Screening crystals of space group Pnnm by longitudinal speed of sound

The question is which of 13 crystals of space group Pnnm has a longitudinal speed of sound of 8.4 km/s, within 0.1 km/s. We calculate the longitudinal speed of sound one candidate at a time with PET-OMAD-S in UPET.

From earlier calculations, the candidates have the following values of volume per atom:

```
candidate  volume per atom (Å³)
CaF2                     15.656
RuAs2                    16.611
CaBr2                    31.939
OsAs2                    16.887
FeSe2                    15.885
InSe                     25.593
CdCl2                    24.423
MgCl2                    21.387
OsS2                     15.243
SrCl2                    32.515
InS                      23.061
LiAgS2                   17.540
FeP2                     12.303
```

Earlier results for crystals of space group Pnnm show that a larger volume per atom mostly goes with a lower longitudinal speed of sound. We use that to guide the choice.

The first candidate is LiAgS2, and its longitudinal speed of sound comes out at 3.8 km/s. Below target, so on to FeP2, where the volume per atom is smaller (12.303 Å³). It gives 8.3 km/s. This is the crystal we were looking for, so the search stops after two runs.